At which strain along [1-100] under uniaxial stress does the mean nearest-neighbour distance of Pd2Si (P-62m) come to 2.465 Å? We accept results within 0.001 Å. The calculations use r2SCAN in VASP. Only the following settings are possible for the runs: -2.4, -1.2, 0, +1.2 and +2.4 %.

The first result, at 0 %, is 2.462 Å. The result was too low, so the setting had to change. From physics, stretching a crystal usually moves its atoms apart. This points to +1.2 %, which gave 2.465 Å. This result is within the tolerance. The search took two runs in total.